### A worked search: matching a target substitution energy among silicon-doped crystals

Which of 10 silicon-doped crystals has a substitution energy of 1.3 eV, within 0.1 eV? We calculate the substitution energy with PET-OMat-S in UPET, one candidate at a time.

Earlier calculations give the change in volume per atom for every candidate, as shown in the following table.

```
candidate,crystal structure,defect,change in volume (%)
TaGaCd2P4,Pmm2,"Si-doped, cell of 32 atoms",0.34
Al2CoCu,P4/mmm,"Si-doped, cell of 32 atoms",-0.47
ZnSe,wurtzite,"Si-doped, cell of 36 atoms",1.48
FeNiAs4,R-3m,"Si-doped, cell of 24 atoms",-0.90
Al6C3N2,R-3m,"Si-doped, cell of 44 atoms",3.43
YNbGe2O8,I-4,"Si-doped, cell of 24 atoms",-1.77
ZrHfAl4C5,R3m,"Si-doped, cell of 33 atoms",-1.05
SrMgCuSb2,P3m1,"Si-doped, cell of 30 atoms",-1.49
Ge3Sn,R3m,"Si-doped, +0.5% biaxial strain in the (0001) plane, cell of 28 atoms",-0.33
AlIn5As2P4,P3m1,"Si-doped, cell of 48 atoms",-0.16
```

When we look at earlier results for silicon-doped crystals, a larger change in volume per atom tends to go with a higher substitution energy. That gives us a sensible way to choose.

The first candidate is Si-doped TaGaCd2P4, and its substitution energy comes out as 1.9 eV.

Too high. The next candidate should have a smaller change in volume per atom, so we take Si-doped AlIn5As2P4, at −0.16 %, and get 1.4 eV.

We are now close enough to the target of 1.3 eV, and this crystal is the one we wanted.